In this example we wanted to know at which biaxial strain in the (001) plane the maximum atomic spin moment of CrN (I4/mmm) reached 2.051 μB, within 0.006 μB. We answered this with LDA calculations in SIESTA. All structures had been relaxed with PBEsol before we ran the calculations described here. We could only run calculations at -1, -0.5, 0, +0.5 and +1 %, so we limited the search to these settings.

As a starting point we chose 0 %. The result was 2.024 μB.

We were below the target and did not yet know the direction, so we tested -1 %. The result was 1.962 μB.

A straight line through the last two runs reached the target at about +0.44 %. The nearest setting available was +0.5 %, which gave 2.051 μB.

The value lay within the tolerance, and the search was complete after three runs.